So for LuPtSn (P-62m), we're looking for the biaxial strain in the (0001) plane where the volume per atom comes out at 21.55 Å³, within 0.03 Å³. The runs are PBE, done in VASP 6.6.1. The choices are 0, +1, +2 and +3 %. Those are the only settings we can run.

First run: 0 %. Result: 21.28 Å³.

The last value was too low. We know stretching a crystal usually gives it more volume. That tells us the side to search. +2 % is next, and it gives 21.46 Å³.

The straight line through the last two results reaches the target near +3.0 %. So next is +3 %, the closest we have. That gives 21.63 Å³.

+2 % and +3 % are neighbours. The target of 21.55 Å³ lies between their results. Neither result is within the tolerance, though. The closest is +3 %, with 21.63 Å³. A straight line between the two reaches 21.55 Å³ at about +2.5 %.